### Finding the right biaxial strain in the (001) plane for a target minimum direct gap in Al2GaBAs4 (P-42m)

At which biaxial strain in the (001) plane does the minimum direct gap of Al2GaBAs4 (P-42m) come to 1.275 eV, within 0.030 eV? I tried to answer this with HSE06@PBE calculations in GPAW 26.7.0. The geometries were relaxed beforehand, using PBEsol. The settings available to me were limited to -1.2, 0, +1.2 and +2.4 %.

I started at 0 % and got 1.704 eV. The result is too high, and I do not yet know which way to turn. At +2.4 %, I get 1.254 eV. This is within the tolerance, so the search is over.